Which of the crystals that contain tin has the wanted mean nearest-neighbour distance

Which of 10 crystals that contain tin has a mean nearest-neighbour distance of 2.795 Å, within 0.030 Å? We calculate the mean nearest-neighbour distance one candidate at a time with WC in GPAW 26.7.0.

The mean atomic mass is known beforehand for every candidate, as the table shows.

| candidate | mean atomic mass (u) |
|---|---|
| Ta3Sn (Cu3Au type) | 165.39 |
| Sn2SeS (P4/mmm) | 87.11 |
| GeSnO3 (cubic perovskite) | 47.87 |
| SnSe (rock salt) | 98.84 |
| ZnSnP2 (I-42d) | 61.51 |
| Fe6SiSn (R-3m) | 60.23 |
| AuSn (rock salt) | 157.84 |
| SnC (P6_3mc) | 65.36 |
| Al3Sn (Pm-3n) | 49.91 |
| SiSn (Imm2) | 73.40 |

Earlier results on crystals that contain tin guide the search. In that group, crystals whose mean atomic mass is higher mostly have a larger mean nearest-neighbour distance.

First we compute GeSnO3 and find a mean nearest-neighbour distance of 2.165 Å.

The result falls short of the target. Next comes AuSn, whose mean atomic mass is higher at 157.84 u, and it yields 2.824 Å.

With this the target 2.795 Å is reached, and this crystal is our answer. The search uses two runs.